Screening crystals that contain cadmium by longitudinal speed of sound

Among 11 crystals that contain cadmium, one with a longitudinal speed of sound of 5.64 km/s, within 0.10 km/s, is wanted. The calculations are done with PBE in Quantum ESPRESSO 7.5, candidate by candidate.

The table below collects the mean nearest-neighbour distance of the candidates, taken from earlier calculations.

| candidate | mean nearest-neighbour distance (Å) |
|---|---|
| ZnBe2CdTeSe3 (Pmm2) | 2.385 |
| Cd3PbF8 (Pm-3m) | 2.413 |
| CdSe (wurtzite) | 2.685 |
| MgCdSeS (P3m1) | 2.525 |
| CdAs2O6 (P-31m) | 1.930 |
| MgIn4CdO8 (F-43m) | 2.157 |
| In2Cd (antifluorite) | 3.035 |
| GaInCdSe4 (I-4) | 2.515 |
| ZnAl4CdO8 (F-43m) | 1.960 |
| ZnBeCdS3 (P3m1) | 2.263 |
| Mg2ZnCdO4 (P3m1) | 2.013 |

We can narrow the search with a trend seen in earlier results for crystals that contain cadmium: those with a larger mean nearest-neighbour distance mostly have a lower longitudinal speed of sound.

We begin with CdAs2O6. Its longitudinal speed of sound comes out as 5.99 km/s.

The value lies above the target. We therefore choose a crystal with a larger mean nearest-neighbour distance, namely Mg2ZnCdO4 (2.013 Å), which gives 5.83 km/s.

From a linear estimate, a mean nearest-neighbour distance of about 2.112 Å should hit the target. Of the remaining crystals, MgIn4CdO8 is closest at 2.157 Å, and its result is 5.60 km/s.

The search ends here, as this crystal matches what we were looking for.